The band gap of crystals that contain zinc: a search for a given value

Among 9 crystals that contain zinc, a crystal with a band gap of 1.996 eV within 0.100 eV is sought. The candidates are calculated one after another with HSE06@PBE in GPAW. The calculations were carried out on structures that had already been relaxed with LDA. For all candidates the mean atomic mass is available beforehand, as given below.

```
candidate,structure,mean atomic mass (u)
Zn5Cd3S8,Pm,57.54
Mg6ZnCdSe8,Cmmm,59.71
BaSrZnMoO6,F-43m,48.23
Zn2CdHg2Te5,Cm,128.23
ZnAg2GeS4,I-4,60.25
ZnCdHgS3,Imm2,79.09
BaSrZnMoO6,R-3m,48.23
Mg6ZnCdO8,Cmmm,28.23
Mg6ZnCdS8,Cmmm,36.26
```

In earlier results for crystals that contain zinc, crystals with a higher mean atomic mass were mostly found to have a smaller band gap, and this was taken into account in choosing the next candidate.

A value of 2.801 eV is found for the first candidate, Zn5Cd3S8. The value is too high, and ZnCdHgS3, having a higher mean atomic mass of 79.09 u, is therefore examined. It gives 1.734 eV. To raise the result, a crystal with a lower mean atomic mass is selected: ZnAg2GeS4 (60.25 u). Its calculation yields 2.077 eV. The target of 1.996 eV is reached within the tolerance, and the search was completed after three runs with this crystal.